At which strain along [001] under uniaxial stress does the transverse strain of NbCoCu (Imma) reach -0.393 %, within 0.090 %? This was determined by PBEsol calculations in VASP. The setting may take the values -2.4, -1.2, +1.2 and +2.4 % and no others.

The first run, at -1.2 %, gives 0.454 %. So far the value is too high. It is known that a crystal that is stretched in one direction usually shrinks across it. The search therefore continues with +1.2 %, and the result is -0.426 %.

This value meets the target within the tolerance, and the search is therefore complete. If the results are interpolated, the exact value of -0.393 % is expected at about +1.11 %.